### The density of states near the Fermi level of crystals of space group P-6m2 that contain tin and the search for a target value

The aim is to find which of 8 crystals of space group P-6m2 that contain tin has a density of states near the Fermi level of 0.381 states/eV per atom, within 0.010 states/eV per atom. The density of states near the Fermi level is calculated for one candidate at a time with PW91 in FLEUR MaX-R8.1. Before these calculations, the structures were relaxed with a different method, PBEsol. The candidates and their known mean atomic masses are listed in the table.

| candidate | mean atomic mass (u) |
|---|---|
| CuPd2Sn | 99 |
| InAu2HgSn | 166 |
| NaSn2AsBr2 | 83 |
| AgSn2AsBr2 | 97 |
| Cu3Au3Sn2 | 127 |
| InAgAu2Sn | 147 |
| MgInAu2Sn | 130 |
| InCdAu2Sn | 148 |

The choice was guided by earlier results for crystals of space group P-6m2 that contain tin, among which those with a higher mean atomic mass mostly also have a higher density of states near the Fermi level. We start with MgInAu2Sn, which gives a density of states near the Fermi level of 0.356 states/eV per atom. The value lies below the target. The next candidate, InAgAu2Sn, has a higher mean atomic mass of 147 u and gives 0.346 states/eV per atom. InAgAu2Sn moves the result away from the target instead of closer, so other factors besides the mean atomic mass matter. The search goes on. Since the value is too low, the next candidate is InCdAu2Sn, with a higher mean atomic mass of 148 u. Its result is 0.354 states/eV per atom. Too low, so a crystal with a higher mean atomic mass is tried: InAu2HgSn, at 166 u, which gives 0.382 states/eV per atom. The target is met by InAu2HgSn, with 0.382 states/eV per atom. The search took four runs.